Selecting from crystals of space group P2/m by Debye temperature

The target is a Debye temperature of 206 K, within 20 K. The candidates are 13 crystals of space group P2/m. Each run uses PET-OMAD-S in UPET on one candidate.

For each candidate, the mean nearest-neighbour distance is already known from previous calculations. The table collects these values.

```
candidate   mean nearest-neighbour distance (Å)
Y6ScGaN8                                 2.3357
YIn5N6                                   2.3134
Ag3RhSn4                                 2.7155
SnPbPCl                                  2.8667
Si5Pb                                    2.4019
Ag3AuSn4                                 2.8005
WMo3N4                                   2.1576
NaScZn4N4                                2.0636
ScAlIn2N4                                2.1787
Sc8AlInN10                               2.1980
YScIn2N4                                 2.3012
Nb3Ag                                    2.7428
Ag3PdSn4                                 2.7465
```

Within crystals of space group P2/m, the Debye temperature is mostly lower where the mean nearest-neighbour distance is larger. This rule from earlier results directs the search. The search starts with YIn5N6. The result is 477 K. The result is too high. So the search turns to a larger mean nearest-neighbour distance. The choice is Nb3Ag, at 2.7428 Å. Its result is 277 K. This result is too high. A crystal with a larger mean nearest-neighbour distance is therefore next. This is SnPbPCl, with a mean nearest-neighbour distance of 2.8667 Å. It gives 197 K. The target of 206 K is reached within the tolerance. This crystal is the answer, found after three runs.